# Finding a crystal with a given minimum direct gap among crystals of space group F-43m

Task: among 8 crystals of space group F-43m, find one with a minimum direct gap of 1.078 eV, within 0.100 eV. Each candidate is calculated in turn with LDA in FLEUR MaX-R8.1. The crystal structures were relaxed beforehand with a different method, r2SCAN. For every candidate, the mean atomic mass is already available:

```
candidate   mean atomic mass (u)
LiScRhSb                      69
Si7PbC8                       31
CsNaYTlCl6                    66
Si7SnC8                       26
CsRbNaYCl6                    54
LiLuRhSb                     102
CsKNaYCl6                     50
LiYRhSb                       80
```

Among crystals of space group F-43m, earlier results link mean atomic mass and minimum direct gap. A higher mean atomic mass mostly means a smaller minimum direct gap. We pick candidates on that basis.

1. First candidate: LiScRhSb. Result: 1.193 eV.
2. That is too high. So a crystal with a higher mean atomic mass is next: LiYRhSb, with 80 u. It gives 1.041 eV.

This crystal matches the target. The search ends.